**Search over share of P replaced by As for a target lattice parameter c in Al2In2SbP3 (Amm2)**

At what share of P replaced by As does the lattice parameter c of Al2In2SbP3 (Amm2) come to 11.8974 Å, within 0.0200 Å? To answer this, we ran calculations with PBEsol in VASP 6.6.1 at a sequence of settings. Only the settings 0, 33.3, 66.7 and 100 % were available for runs, and no values between them have been computed.

A first run at 0 % yielded 11.6852 Å. Since the first result was too low and had come from a setting at the edge of the range, every remaining candidate lay on a single side of it. The search moved to 66.7 %, and this run gave 11.8918 Å. Since this is within the tolerance, the search was complete.